A target refractive index among crystals that contain oxygen

One at a time, 12 crystals that contain oxygen are calculated with r2SCAN+D3(BJ)-ATM in the unnamed plane-wave code until one shows a refractive index of 1.973, within 0.020.

For each candidate, earlier calculations give the minimum direct gap shown in the table.

```
candidate          minimum direct gap (eV)
MgCO3 (R-3c)                         6.427
SrO (rock salt)                      3.870
CaGaAsO (P6_3mc)                     2.279
TiSnO4 (I4_1md)                      2.207
Nb2O5 (C2/m)                         3.359
MgTiO3 (P4mm)                        3.707
ZnCdC2O6 (R-3)                       4.787
Sr2NbInO6 (Fm-3m)                    4.215
LiTaO3 (R3c)                         4.408
TiGeO4 (I-4m2)                       3.073
Sr2TaAlO6 (Fm-3m)                    4.194
Sr2LaNbO6 (Fm-3m)                    3.637
```

Earlier results for crystals that contain oxygen show that those with a larger minimum direct gap mostly have a lower refractive index, which guides the choice among these candidates. First comes ZnCdC2O6, with a refractive index of 1.788. Since the result is too low, the next candidate has a smaller minimum direct gap. This is SrO, at 3.870 eV, and it gives 1.876. Taking a straight line through the last two results, a minimum direct gap of about 2.859 eV should meet the target. This makes TiGeO4, at 3.073 eV, the next choice, and it gives 2.202. A straight line through the last two results puts the target at a minimum direct gap of about 3.633 eV. Of those left, Sr2LaNbO6 comes nearest (3.637 eV), and it gives 2.058. That is too high, so a crystal with a larger minimum direct gap comes next: MgTiO3, whose minimum direct gap is 3.707 eV. It gives 1.962. Since this is within the tolerance of the target value, this crystal is the one that was looked for, found after five runs.